Setting the minimum direct gap of Cs2ZnS2 (Ibam) by varying the biaxial strain in the (001) plane

The aim here is to find the biaxial strain in the (001) plane at which the minimum direct gap of Cs2ZnS2 (Ibam) comes to 3.99 eV, within 0.02 eV. Each step is an HSE06@PBE calculation run in GPAW. Note for reference: the atomic positions and cells were relaxed with LDA before these calculations were run. Since calculations could be done at 0, +1.5, +3 and +4.5 % only, the question must be answered among these values.

A first calculation at 0 % yields 4.18 eV.

Starting from the end of the range gave a value that was too high. That leaves settings on one side only. With +3 % the result is 3.98 eV.

The result is therefore acceptable and no further runs are needed.

For the record, interpolating between the runs gives about +2.85 % as the setting for exactly 3.99 eV.